**Search for a target effective hole mass among crystals that contain aluminium**

Using PBEsol in VASP, the effective hole mass is calculated for candidates from a set of 14 crystals that contain aluminium, one after another, until one reaches 0.69 mₑ within 0.08 mₑ.

Earlier calculations give the band gap of each candidate, as listed in the following table.

```json
[
  {"candidate": "AlIn4As2P3", "structure": "R3m", "band gap (eV)": 0.35},
  {"candidate": "Al2Ga3N5", "structure": "R3m", "band gap (eV)": 2.30},
  {"candidate": "Al4GaSb5", "structure": "Imm2", "band gap (eV)": 0.91},
  {"candidate": "YScAl2O6", "structure": "Fm-3m", "band gap (eV)": 1.74},
  {"candidate": "Y3AlIn2N6", "structure": "P31m", "band gap (eV)": 0.71},
  {"candidate": "Al3GaSb2As2", "structure": "P-4m2", "band gap (eV)": 0.74},
  {"candidate": "HfAl2PbO6", "structure": "I-42m", "band gap (eV)": 2.39},
  {"candidate": "AlGa2InP4", "structure": "P-4m2", "band gap (eV)": 1.34},
  {"candidate": "Al2InB3N6", "structure": "P3m1", "band gap (eV)": 0.71},
  {"candidate": "NaAlS2", "structure": "I4_1/amd", "band gap (eV)": 2.08},
  {"candidate": "Al2Ga2InAs5", "structure": "Imm2", "band gap (eV)": 0.65},
  {"candidate": "Al4Sb2AsP", "structure": "P-42m", "band gap (eV)": 0.57},
  {"candidate": "Sc2Al2GaSb5", "structure": "Cm", "band gap (eV)": 0.69},
  {"candidate": "Y3AlGa2N6", "structure": "Cm", "band gap (eV)": 1.58}
]
```

Earlier results for crystals that contain aluminium show that those with a larger band gap mostly have a larger effective hole mass. This guides the choice of candidates. Starting with Al4GaSb5, the search obtains an effective hole mass of 0.14 mₑ. This is too low, so the next candidate should have a larger band gap: AlGa2InP4, with 1.34 eV. It gives 0.23 mₑ. Because the last result is too low, the search moves to a crystal with a larger band gap, namely YScAl2O6 (1.74 eV). The result is 0.66 mₑ. This crystal meets the target of 0.69 mₑ within the tolerance, and the search ends after three runs.